This search goes through 11 crystals of space group C2 that contain nitrogen, calculating one minimum direct gap at a time with r2SCAN in VASP, until one comes within 0.090 eV of 1.762 eV.

For each candidate we already have the mean nearest-neighbour distance from previous calculations:

| candidate | mean nearest-neighbour distance (Å) |
|---|---|
| Si3Sn3N8 | 1.7977 |
| Mg3Zn3Ga4N8 | 1.9807 |
| Sc2In2N3F3 | 2.0897 |
| AlIn3As2N2 | 2.1592 |
| ScAl2In3N6 | 2.1427 |
| Y2ScIn3N6 | 2.3158 |
| Si3Ge2SnN8 | 1.7680 |
| Si3Ge3N8 | 1.7596 |
| Hf3Si3N8 | 1.7932 |
| HfSi3Ge2N8 | 1.7652 |
| Al4N3F3 | 1.8633 |

For crystals of space group C2 that contain nitrogen, a larger mean nearest-neighbour distance has mostly gone together with a smaller minimum direct gap in earlier results, and this helps us decide which candidate to try.

We begin with ScAl2In3N6. Its minimum direct gap comes out as 2.534 eV. Too high. The next choice is Y2ScIn3N6, with a larger mean nearest-neighbour distance of 2.3158 Å, and it yields 1.796 eV. This result meets the tolerance, so this crystal is the one we wanted.